### Selection among crystals of space group R3m that contain sulfur by maximum zone-centre phonon frequency without LO shift

Which of 10 crystals of space group R3m that contain sulfur has a maximum zone-centre phonon frequency without LO shift of 378.0 cm⁻¹, within 6.0 cm⁻¹, is determined by calculating the maximum zone-centre phonon frequency without LO shift of one candidate at a time with PET-MAD-S 1.6+D3(BJ) in UPET 0.3.1. For each candidate, the mean nearest-neighbour distance from earlier calculations is given in the following table.

| candidate | mean nearest-neighbour distance (Å) |
|---|---|
| Bi3SbS6 | 2.7513 |
| LiGaTeS | 2.3523 |
| KGaTeS | 2.4829 |
| NaGaTeS | 2.4060 |
| Zn4SnSe2S3 | 2.3972 |
| CdZnS2 | 2.3733 |
| CdHg4S5 | 2.5484 |
| MgZn4Se2S3 | 2.3564 |
| Cd7Se3S4 | 2.5608 |
| GaAgTeS | 2.3893 |

Among crystals of space group R3m that contain sulfur, a larger mean nearest-neighbour distance has in earlier results mostly gone with a lower maximum zone-centre phonon frequency without LO shift, and the choice is made accordingly.

Starting with Zn4SnSe2S3, the calculated maximum zone-centre phonon frequency without LO shift is 334.9 cm⁻¹. The result is too low. The next candidate therefore has a smaller mean nearest-neighbour distance: LiGaTeS, at 2.3523 Å, which gives 411.7 cm⁻¹. Joining the two latest results by a straight line gives a mean nearest-neighbour distance of roughly 2.3720 Å for the target. Among those left, CdZnS2, with 2.3733 Å, lies nearest. Its result is 346.8 cm⁻¹. Since the value falls short of the target, the search moves to a smaller mean nearest-neighbour distance and takes MgZn4Se2S3 (2.3564 Å). Its result is 378.4 cm⁻¹. The result agrees with the target of 378.0 cm⁻¹ within the tolerance, and this crystal is therefore the one that was sought.